Screening crystals with the rock-salt structure for a target elastic constant C44

This search identifies, among 10 crystals with the rock-salt structure, a crystal whose elastic constant C44 equals 27.2 GPa within 1.0 GPa, calculating one candidate at a time (SCAN, GPAW). Earlier calculations give the volume per atom of each candidate:

| candidate | volume per atom (Å³) |
|---|---|
| LiCl | 16.69 |
| LiF | 8.07 |
| SnS | 24.42 |
| LiI | 27.28 |
| GeSe | 21.99 |
| LiBr | 20.58 |
| GeTe | 26.02 |
| LiH | 8.11 |
| PbS | 26.35 |
| GeS | 19.51 |

For crystals with the rock-salt structure, earlier results link a larger volume per atom mostly to a lower elastic constant C44. This guides the selection.

First, LiBr is calculated: 21.0 GPa.

The value is too low. LiCl, with a smaller volume per atom (16.69 Å³), gives 27.3 GPa.

This is the crystal sought, found after two runs.